We look for the uniaxial strain along z at which MgTe (zinc blende) has a shortest interatomic distance of 2.794 Å (to within 0.002 Å), using PBEsol in the unnamed code. Runs can be performed at -3, -2.5, -2, -1.5, -1, 0, +0.5, +1, +1.5, +2, +2.5 and +3 %, but not at any intermediate setting.

The first calculation, at 0 %, yields 2.788 Å. So far the value is too low. We know that stretching a crystal usually moves its atoms apart, so the search continues with +2.5 % and obtains 2.812 Å.

By a linear estimate the target lies near +0.63 %. The nearest setting we can use is +0.5 %, which gives 2.793 Å. This lies within the tolerance, which completes the search.